**Selection by band gap among crystals that contain gallium**

The 12 crystals that contain gallium are searched for a band gap of 0.248 eV, within 0.060 eV, by calculating one candidate at a time with PBE+D4 in VASP. The mean nearest-neighbour distance of each candidate is known from earlier calculations:

| candidate | structure | mean nearest-neighbour distance (Å) |
|---|---|---|
| GaSe | NiAs type | 2.7384 |
| Ga3InSe2S2 | P3m1 | 2.4523 |
| GaAuTeSe | P4/mmm | 2.7835 |
| GaAlAs2 | Pmc2_1 | 2.4490 |
| GaTe | P6_3/mmc | 2.5532 |
| GaIn3As2P2 | Fmm2 | 2.4715 |
| GaAs | zinc blende | 2.4527 |
| AlGa2P3 | P3m1 | 2.3536 |
| AlGa2N3 | P3m1 | 1.9157 |
| Ga2AsP | P3m1 | 2.3813 |
| Al2GaCu2 | P3m1 | 2.4491 |
| GaB3As4 | P-43m | 2.1470 |

In earlier results for crystals that contain gallium, the band gap is mostly smaller where the mean nearest-neighbour distance is larger. Candidates are chosen accordingly.

First candidate: Ga2AsP, giving 1.006 eV.

Too high, hence a larger mean nearest-neighbour distance. GaTe, at 2.5532 Å, gives 0.000 eV.

By a straight line through the last two results, the target lies at a mean nearest-neighbour distance of about 2.5108 Å. GaIn3As2P2 (2.4715 Å) is nearest and yields 0.251 eV.

The value falls inside the tolerance, so the search stops with this crystal.